Tuning the volume per atom of CdSe (zinc blende) by biaxial strain in the plane normal to [001]

The aim is the biaxial strain in the plane normal to [001] that brings the volume per atom of CdSe (zinc blende) to 29.29 Å³ within 0.02 Å³. The calculations use PBE in the unnamed code. Calculations are available only at -3, -2.5, -2, -1.5, -0.5, 0, +0.5, +1 and +1.5 %.

The calculation at 0 %, the starting point, gives 29.74 Å³. It is known that stretching a crystal usually gives it more volume. As the result was too high, the search moved to −2.5 % and obtained 29.22 Å³. A straight line through the two most recent points meets the target near −2.16 %. The run at −2 %, the nearest possible setting, yields 29.33 Å³. Neither −2.5 % nor −2 % reaches 29.29 Å³ within the tolerance, although the two neighbouring settings bracket it. A linear fit through both results gives about −2.18 %. The best available setting is −2 %, with 29.33 Å³.

The following table summarizes all runs in the order in which they were carried out.

```
strain (%),volume per atom (Å³)
0,29.74
-2.5,29.22
-2,29.33
```